### Finding a given band gap among crystals of space group P1

The target is a band gap of 5.472 eV, within 0.100 eV. The candidates are 12 crystals of space group P1. They are calculated one after the other with LDA in Quantum ESPRESSO. The geometries used here were relaxed with PBEsol first. Each candidate's mean atomic mass is already available. The table shows it:

| candidate | mean atomic mass (u) |
|---|---|
| La3Y3TaNbSe14 | 93.77 |
| YScTa2O8 | 51.98 |
| ScAl4Ga2InO12 | 29.96 |
| Y2TaNbO8 | 48.30 |
| Al4Co2CuPt | 60.55 |
| SiGe2PbN4O2 | 46.86 |
| AlGaIn4P6 | 61.82 |
| Zr7HfO16 | 44.71 |
| Na6AsPSe4S4 | 43.00 |
| Li2SnS2O | 35.45 |
| ZrHf2SnO8 | 57.91 |
| BPO4 | 17.63 |

Earlier results for crystals of space group P1 show that a higher mean atomic mass mostly goes with a smaller band gap. This guides the choice among these candidates. For the first candidate, SiGe2PbN4O2, the band gap is 1.521 eV. The value falls short. A lower mean atomic mass should help, so BPO4 (17.63 u) is next. It gives 5.481 eV. Its result meets the target of 5.472 eV. This crystal is the answer.